Selecting a candidate by Young's modulus from crystals of space group C2/m

Using UPET with PET-OMAD-S, 12 crystals of space group C2/m are screened one at a time for a Young's modulus of 347.1 GPa, within 10.0 GPa. From earlier calculations, the formation energy of each candidate is:

| candidate | formation energy (eV/atom) |
|---|---|
| YAlInN3 | -0.8326 |
| Hf3Ta2N5 | -1.6065 |
| NbAsP | -0.6743 |
| YAl2InN4 | -0.9760 |
| TiMo3N4 | -0.9109 |
| Ge3SnSe4 | -0.2850 |
| VMoSi4 | -0.5748 |
| Nb4W2C3 | -0.3872 |
| Tl2SnPbTe4 | -0.2606 |
| GeSn2Te4 | -0.1517 |
| Zr3Ti4N7 | -1.9137 |
| Pt4SiGe | -0.5704 |

Guided by earlier results for crystals of space group C2/m, where a higher formation energy mostly came with a lower Young's modulus, the search picks candidates accordingly.

The first candidate is Nb4W2C3, and its Young's modulus comes out as 187.5 GPa. That is too low, so a crystal with a lower formation energy is next: YAl2InN4, with a formation energy of -0.9760 eV/atom. It gives 291.4 GPa. The value is below target. A lower formation energy should help, so Hf3Ta2N5 (formation energy -1.6065 eV/atom) was run next and gives 328.1 GPa. Next, Zr3Ti4N7, picked for its lower formation energy of -1.9137 eV/atom because the last value was too low. It returns 349.2 GPa. This is the crystal the search was looking for, so it ends here.